**Which pressure gives YAlO3 (P3m1) the right band gap**

Here we're looking for the pressure that gives YAlO3 (P3m1) a band gap of 3.108 eV, within 0.020 eV. The calculations are done with PBEsol in VASP. The runs are limited to 0, 2, 4 and 6 GPa, with nothing in between.

Our first run is at 0 GPa, and it comes out at 2.851 eV. Here the first run already used the outermost setting and landed too low. With only one side left to try, we take 2 GPa, and the result is 2.988 eV.

The linear estimate from the last two runs puts the target at about 3.8 GPa. At 4 GPa, the nearest option, we get 3.106 eV. This is close enough to 3.108 eV, within the tolerance, so the search is done after three runs.